Using SevenNet-l3i5 in SevenNet 0.13.0, we calculate the volume per atom of 11 crystals that contain indium one by one until one reaches 13.70 Å³ within 0.60 Å³. The table lists the mean atomic mass of each candidate, which is already known.

| candidate | structure | mean atomic mass (u) |
|---|---|---|
| Al2GaInSbN3 | P1 | 50.29 |
| InCdAg2 | Pmm2 | 110.74 |
| InHO2 | Pnnm | 36.96 |
| AlInBi2 | R3m | 139.94 |
| Ba2TaInO6 | Fm-3m | 66.64 |
| KInS2 | R-3m | 54.51 |
| AlGaIn2N4 | P-4m2 | 47.80 |
| In4Si2GeSnO14 | Cm | 42.31 |
| AlGa3In2P6 | P3m1 | 54.30 |
| GaInB2N4 | Pm | 32.77 |
| GaInSe2 | P2/m | 85.62 |

Earlier work on crystals that contain indium shows the volume per atom mostly rising together with the mean atomic mass, so candidates with a higher mean atomic mass are expected to have a larger volume per atom. The search starts with KInS2 and yields 24.59 Å³. Too high. The next candidate, GaInB2N4, has a lower mean atomic mass (32.77 u) and yields 9.35 Å³. A linear estimate from the last two results suggests a mean atomic mass of about 38.98 u. Among those left, InHO2 is nearest, at 36.96 u. Its result is 10.18 Å³. Too low. The next candidate, Al2GaInSbN3, has a higher mean atomic mass (50.29 u) and yields 16.32 Å³. A linear estimate from the last two results suggests a mean atomic mass of about 44.60 u. Among those left, In4Si2GeSnO14 is closest with 42.31 u. Its result is 13.34 Å³. This crystal is the one the search looks for, so it ends here.